This part of the report searches for the biaxial strain in the (10-10) plane that gives InN (wurtzite) a volume per atom of 15.76 Å³, within 0.03 Å³, based on calculations with PBE in CP2K. Only the settings -3, -2, -1 and 0 % were available for the runs.

Starting at 0 %, the calculation returns 16.31 Å³. It is known that stretching a crystal usually gives it more volume. As the current value was too high, this pointed towards −1 %, and that run returned 16.12 Å³.

Drawing a straight line through the last two results, the target would be reached at about −2.9 %. The closest setting available is −3 %, and it gives 15.75 Å³. This is close enough to the target of 15.76 Å³, so the search ended after three runs.